**Selecting one of the crystals of space group P2/m by its minimum direct gap**

Among 13 crystals of space group P2/m, we seek one whose minimum direct gap is 2.4 eV, to within 0.2 eV. Each candidate is calculated in turn with r2SCAN, using VASP 6.6.1.

The volume per atom of each candidate is known from earlier calculations and is listed in the following table.

```
candidate   volume per atom (Å³)
Y6ScBN8                   13.373
SiSn3O8                   11.009
Mg5ZnO6                    9.323
BaSiF6                    13.725
PtSnO4                    11.559
Pb8SeS7                   27.011
Sc2AlInN4                 11.023
Si5Ge                     20.512
Mg2ZnCd3O6                11.899
SnPb5Se6                  29.130
Y2ScInN4                  13.362
Mg7ZnO8                    9.299
ScAl2GaN4                  9.353
```

Earlier results for crystals of space group P2/m show that those with a larger volume per atom mostly have a smaller minimum direct gap. This guides the choice of the next candidate. The search starts at Y2ScInN4, whose calculated minimum direct gap is 1.2 eV. This is too low, so a crystal with a smaller volume per atom is taken next: Mg7ZnO8, with a volume per atom of 9.299 Å³. It gives 4.7 eV. A linear estimate from the last two results places the target near a volume per atom of 11.969 Å³. The closest remaining candidate is Mg2ZnCd3O6, with 11.899 Å³. It yields 1.3 eV. A straight line through the last two results puts the target at a volume per atom of about 11.058 Å³. Of the remaining candidates, Sc2AlInN4 comes nearest (11.023 Å³), and it gives 1.9 eV. As the result is too low, we proceed to Mg5ZnO6, whose volume per atom of 9.323 Å³ is smaller. The calculation gives 4.6 eV. Assuming a straight-line relation between the last two results, we arrive at a volume per atom of about 10.708 Å³. Taking SiSn3O8, at 11.009 Å³ the nearest remaining, we find 2.2 eV. This meets the requirement, and the search is complete after six runs.